In this protocol the share of Sb replaced by As is varied until the lattice parameter c of Al4BiSb3 (P-4m2), calculated with PBE in VASP 6.6.1, matches 12.5449 Å within 0.0400 Å. Only the settings 0, 33.3, 50, 83.3 and 100 % are admissible in the runs, which means that the search proceeds over these values alone.

Starting at 100 %, we obtain 11.8167 Å. With the first run placed at the outermost setting and its result below the target, every remaining candidate lies on one side. The next step is 83.3 %, and it gives 11.9430 Å. Fitting a straight line to the last two results suggests a setting of about 4 %. The run at 0 %, which is closest to this estimate, gives 12.5615 Å. With this value inside the tolerance, the search is complete after three runs.

Below, the runs are listed one by one in the order in which they were made.

| share replaced (%) | c (Å) |
|---|---|
| 100 | 11.8167 |
| 83.3 | 11.9430 |
| 0 | 12.5615 |